# Finding the thickness of a film with (100) faces at which Sc3InN4 (I4/mmm) reaches a target band gap

I looked for the thickness of a film with (100) faces that brings the band gap of Sc3InN4 (I4/mmm) to 1.199 eV, within 0.010 eV, using AM05 in SIESTA and trying one setting after another. I should add that the structures used here had already been relaxed with r2SCAN. Bear in mind that the calculations can be set up at 4.5, 6.8, 9 and 11.3 Å and at no other settings.

My starting point was 6.8 Å, and the result there was 1.238 eV.

The value was too high. A single run says nothing about the direction, so the second run went to 4.5 Å, where the result was 1.437 eV.

Moving to the other side, to 9 Å, was the next step, since the last one had gone the wrong way. The result there was 1.201 eV.

Since this lies within the tolerance, the search was complete after three runs.